Finding a target Young's modulus among crystals of space group Cmmm

Which of 11 crystals of space group Cmmm has a Young's modulus of 182 GPa, within 9 GPa? The Young's modulus is calculated for one candidate at a time, with PET-OMat-S in UPET.

The mean nearest-neighbour distance of every candidate is known from earlier calculations. Here they are.

\begin{tabular}{lr}
\hline
candidate & mean nearest-neighbour distance (Å) \\
\hline
Ti3MoN4 & 2.12 \\
In3Ni2Cu & 2.64 \\
MgTa2O6 & 1.97 \\
VWSi2Ge2 & 2.62 \\
CoNi2RuSi8 & 2.35 \\
Al6Ni2CuPt3 & 2.60 \\
Fe2CoNi & 2.51 \\
TiSiO4 & 1.84 \\
Hf2Ag & 3.01 \\
Co2WMo & 2.63 \\
TiTaN & 2.09 \\
\hline
\end{tabular}

Earlier results for crystals of space group Cmmm show a trend. Those with a larger mean nearest-neighbour distance mostly have a lower Young's modulus. This guides the choice.

First up: Ti3MoN4, with a Young's modulus of 335 GPa.

That is too high. So a crystal with a larger mean nearest-neighbour distance comes next: Co2WMo, whose mean nearest-neighbour distance is 2.63 Å. It gives 292 GPa.

Above target, so the search turns to a larger mean nearest-neighbour distance. Hf2Ag has 3.01 Å and gives 78 GPa.

The value is below the target. Next is In3Ni2Cu, with a smaller mean nearest-neighbour distance of 2.64 Å. It gives 105 GPa.

After four runs, no match has turned up. The guiding rule, together with these results, places the wanted mean nearest-neighbour distance between 2.63 Å and 2.64 Å. No candidate left to try lies inside that window. Of all the crystals computed, In3Ni2Cu came nearest, with 105 GPa.